The question here is at which biaxial strain in the (110) plane the Fermi velocity of CoSi2 (fluorite) reaches 7.34 ×10⁵ m/s, within 0.03 ×10⁵ m/s. We'll answer it with PBEsol calculations in Elk. All structures had already been relaxed with r2SCAN before these calculations. We can only run it at 0, +1, +2 and +3 %, so those are the settings to pick from.

Our first run is at 0 %, and it comes out at 7.50 ×10⁵ m/s.

Here the first run already used the outermost setting and landed too high. With only one side left to try, we take +1 %, and the result is 7.34 ×10⁵ m/s. So we're within the tolerance, and that ends the search.